## A target change in volume per atom among indium-doped crystals

Among 15 indium-doped crystals, one with a change in volume per atom of 1.976 % is sought, within 0.100 %. The change in volume per atom comes from MACE-MPA-0 runs in MACE 0.3.16, one candidate after the other. Below is the distance to the site's neighbours for each candidate, as found in earlier calculations.

```
candidate   crystal structure                      defect  mean distance to neighbours (Å)
Al2CdS4                spinel  In-doped, cell of 28 atoms                             2.49
AgSn2                fluorite  In-doped, cell of 24 atoms                             2.95
MgZn5Se3S3               P3m1  In-doped, cell of 36 atoms                             2.59
Mg3ZnS4                 P-6m2  In-doped, cell of 32 atoms                             2.63
AlGaCu2O4               P-3m1  In-doped, cell of 32 atoms                             2.14
LiNbO3                    R3c  In-doped, cell of 40 atoms                             2.20
Si5Sn                    P3m1  In-doped, cell of 24 atoms                             2.55
Ge2SnTeSe2               P3m1  In-doped, cell of 24 atoms                             2.92
SiGeSn                     Cm  In-doped, cell of 24 atoms                             2.64
Ti2AlN               P6_3/mmc  In-doped, cell of 32 atoms                             2.94
CoNiSi4                  R-3m  In-doped, cell of 24 atoms                             2.64
MgZnSe2                 P-4m2  In-doped, cell of 32 atoms                             2.65
Ti3Sb                   Pm-3n  In-doped, cell of 32 atoms                             2.92
HfO2                 P4_2/nmc  In-doped, cell of 24 atoms                             2.15
SrTiO3       cubic perovskite  In-doped, cell of 40 atoms                             2.82
```

In earlier results for indium-doped crystals, distance to the site's neighbours and change in volume per atom mostly move in opposite directions. A candidate with a larger distance to the site's neighbours is therefore expected to have a smaller change in volume per atom.

1. The first candidate is In-doped MgZnSe2, with a change in volume per atom of 0.099 %.
2. Too low. Next comes In-doped LiNbO3, with a smaller distance to the site's neighbours of 2.20 Å. Result: 1.662 %.
3. The last result is too low. A smaller distance to the site's neighbours points to In-doped AlGaCu2O4 (2.14 Å), which gives 3.207 %.
4. A linear estimate from the last two results gives a distance to the site's neighbours of about 2.19 Å. The closest remaining candidate is In-doped HfO2, with 2.15 Å. It gives 2.638 %.

The search stops here. Judging by the results and the rule that guided the search, a crystal with 1.976 % should have a distance to the site's neighbours from 2.15 Å to 2.20 Å. No candidate still untried has a distance to the site's neighbours in that window. The closest was In-doped LiNbO3, with 1.662 %.